This search looks for the biaxial strain in the (0001) plane that brings the volume per atom of MoS2 (R3m) to 17.641 Å³, with a tolerance of 0.040 Å³, using rev-vdW-DF2 calculations run in Quantum ESPRESSO. The calculations are restricted to the following settings: -1.5, -0.75, 0, +0.75 and +1.5 %.

Starting at 0 %, we obtain 17.848 Å³.

With the value too high, the choice of the next setting follows from the fact that stretching a crystal usually gives it more volume. Accordingly, −1.5 % is tried next, and it yields 17.478 Å³.

Based on a linear estimate through the last two runs, the target should lie at about −0.84 %. At −0.75 %, the nearest available setting, the result is 17.663 Å³.

This is within the tolerance, and the search ends with three runs in total.

For reference, every run from the preceding steps is collected here in chronological order.

```
strain (%)  volume per atom (Å³)
0                         17.848
−1.5                      17.478
−0.75                     17.663
```